Among 9 crystals that contain carbon, the aim is to find a crystal with an elastic constant C11 of 124.20 GPa, within 10.00 GPa. The calculations use PET-OMat-S in UPET and treat one candidate at a time.

The table below collects the volume per atom of the candidates, as found in earlier calculations.

<table>
<tr><th>candidate</th><th>structure</th><th>volume per atom (Å³)</th></tr>
<tr><td>Hf2Ti2C3N</td><td>R-3m</td><td>11.2</td></tr>
<tr><td>VSi5C6</td><td>P3m1</td><td>10.7</td></tr>
<tr><td>Si3C</td><td>P3m1</td><td>14.8</td></tr>
<tr><td>VWC2</td><td>P3m1</td><td>12.2</td></tr>
<tr><td>NbWMo2Si2C2</td><td>P3m1</td><td>12.9</td></tr>
<tr><td>WSi4C5</td><td>R3m</td><td>11.0</td></tr>
<tr><td>ZrGeSnC</td><td>P3m1</td><td>20.2</td></tr>
<tr><td>NbAlCN</td><td>P4/mmm</td><td>10.4</td></tr>
<tr><td>TaNbCN</td><td>P4/mmm</td><td>11.1</td></tr>
</table>

Since earlier results for crystals that contain carbon show that those with a larger volume per atom mostly have a lower elastic constant C11, the volume per atom of each candidate offered a guide to where its elastic constant C11 would lie.

For the first candidate, Si3C, the calculated elastic constant C11 is 165.59 GPa. With the value too high, a candidate with a larger volume per atom follows. ZrGeSnC, whose volume per atom is 20.2 Å³, gives 120.88 GPa. This matches the target of 124.20 GPa, so the search stops with this crystal.